## Screening crystals that contain zirconium for a target effective electron mass

Among 10 crystals that contain zirconium, the search looks for one with an effective electron mass of 0.562 mₑ, within 0.030 mₑ. Each candidate is calculated separately with PBEsol in GPAW 26.7.0. These calculations start from structures relaxed with another method, r2SCAN.

Earlier calculations provide the band gap for the candidates as follows.

```
candidate,band gap (eV)
ZrGe2SnO6 (Fm-3m),1.6
ZrTiSnPb3O9 (Cm),2.5
ZrSnPb2O6 (Pmm2),2.6
BaZr2PbO6 (Cmcm),2.9
ZrHfSe4 (P2_1/m),0.6
ZrHfO4 (P2_1),3.7
ZrGeO4 (P2_1),3.2
PbZrO3 (cubic perovskite),2.3
Zr2SnPb3O9 (Amm2),2.7
ZrGeO4 (P4/nbm),3.4
```

The choice of candidate follows a trend from earlier results for crystals that contain zirconium: where the band gap is larger, the effective electron mass is mostly larger as well.

Calculation of ZrSnPb2O6 comes first and gives 0.346 mₑ. To raise the result, the search moves to a larger band gap, choosing ZrGeO4 (P2_1) (3.2 eV). Its result is 0.549 mₑ. This crystal meets the target of 0.562 mₑ, found after two runs.